Calculations with vdW-DF-C09 in SIESTA 5.4.2 are carried out on 11 crystals of the CdI2 type, one at a time, to find one with a density of 2.4 g/cm³, within 0.2 g/cm³.

For all candidates, the mean atomic mass is available in advance. The values are as follows.

| candidate | mean atomic mass (u) |
|---|---|
| SiSe2 | 62.0 |
| HfS2 | 80.9 |
| PtO2 | 75.7 |
| SiTe2 | 94.4 |
| CoTe2 | 104.7 |
| NbS2 | 52.3 |
| MgCl2 | 31.7 |
| TiS2 | 37.3 |
| CaSi2 | 32.1 |
| GeSe2 | 76.9 |
| TiSe2 | 68.6 |

Among crystals of the CdI2 type, a higher mean atomic mass has mostly been found together with a higher density in earlier results, and the search is directed accordingly. For SiSe2, the first crystal considered, the calculation gives 4.8 g/cm³. Since the result exceeds the target, the next candidate should have a lower mean atomic mass. TiS2, at 37.3 u, is selected and yields 3.4 g/cm³. This is too high, so a crystal with a lower mean atomic mass is chosen next: MgCl2, with a mean atomic mass of 31.7 u. It gives 2.4 g/cm³. With this result the search is complete after three runs. The crystal matches 2.4 g/cm³ within the tolerance.